Which of 11 crystals that contain lanthanum attains a density of states near the Fermi level of 0.71 states/eV per atom, within a tolerance of 0.02 states/eV per atom? Candidates are calculated in turn, at the PBEsol level in VASP.

For each candidate the mean nearest-neighbour distance has been computed before, and the results are set out here.

```
candidate	mean nearest-neighbour distance (Å)
LaMnRuSi2 (I-4m2)	2.5460
LiLa2Rh2 (P4/mbm)	2.8829
La2NiSnO6 (P4/mmm)	2.0999
LaZnNi4 (P-6m2)	2.5018
LaPt3 (Cu3Au type)	2.9459
LaInRh2Bi (I4mm)	2.7715
La2VZnO6 (P4/mmm)	2.0532
La2YTiO6 (P3m1)	2.2290
La2NiPdSi4 (Amm2)	2.5428
LaAu3 (P6_3/mmc)	2.9610
BaLaAg4 (F-43m)	3.0749
```

The choice is guided by earlier results for crystals that contain lanthanum, in which the density of states near the Fermi level is mostly higher where the mean nearest-neighbour distance is larger.

First in line is LiLa2Rh2, with a calculated density of states near the Fermi level of 0.76 states/eV per atom. To lower the result, a candidate with a smaller mean nearest-neighbour distance is needed, and LaMnRuSi2 (2.5460 Å) is calculated next, giving 0.49 states/eV per atom. On a linear estimate from the last two results, the target corresponds to a mean nearest-neighbour distance of roughly 2.8205 Å. The closest remaining candidate is LaInRh2Bi, at 2.7715 Å, which yields 0.72 states/eV per atom. The target of 0.71 states/eV per atom is matched to within the tolerance, and the search among the crystals stops here.